Aim: to find the strain along [010] under uniaxial stress at which the uniaxial stress of ZrHfCo4Si4 (Cmmm) reaches -7.35 GPa, within 0.70 GPa. Method: PBE calculations in Quantum ESPRESSO. Only the settings -3, -1.5, +1.5 and +3 % are available for the calculations.

At +3 % the first result is 7.53 GPa.

The current result is too high. It is known that more stretching needs more tensile stress, so the search moves to +1.5 %, where the value is 3.81 GPa.

A straight line through the last two runs reaches the target at about -3.0 %. The nearest available setting is -3 %, which gives -7.23 GPa.

The result agrees with the target of -7.35 GPa to within the tolerance, so the search is complete after three runs.